Matching a prescribed elastic constant C12 within a set of crystals that contain strontium

The question here is which of 8 crystals that contain strontium has an elastic constant C12 of 15.21 GPa, within 2.00 GPa. The elastic constant C12 is calculated for one candidate at a time with PET-OMAD-S+D3(BJ) in UPET 0.3.1. Listed in the following table is the mean nearest-neighbour distance of each candidate, as obtained in earlier calculations.

```
candidate                  mean nearest-neighbour distance (Å)
SrS (rock salt)                                          2.948
SrNiO3 (P6_3mc)                                          2.013
SrCaAsBr (P4/mmm)                                        2.993
SrCl2 (fluorite)                                         2.955
SrSnO3 (cubic perovskite)                                2.184
NaSrIn3P4 (P-43m)                                        2.618
SrSe (rock salt)                                         3.056
SrCaPBr (P4/mmm)                                         2.943
```

Earlier results for crystals that contain strontium show that those with a larger mean nearest-neighbour distance mostly have a lower elastic constant C12. This guides the choice among the candidates. The first candidate is SrS, with an elastic constant C12 of 17.25 GPa. Too high a result points to a larger mean nearest-neighbour distance, and SrCl2, at 2.955 Å, is calculated next, yielding 23.51 GPa. Moving away from the target, the result for SrCl2 runs against the rule of thumb, and mean nearest-neighbour distance evidently is not all that counts. The search goes on. To bring the value down, the next candidate is SrSe, whose mean nearest-neighbour distance is larger at 3.056 Å. The result is 16.38 GPa. This crystal is therefore the one that was sought.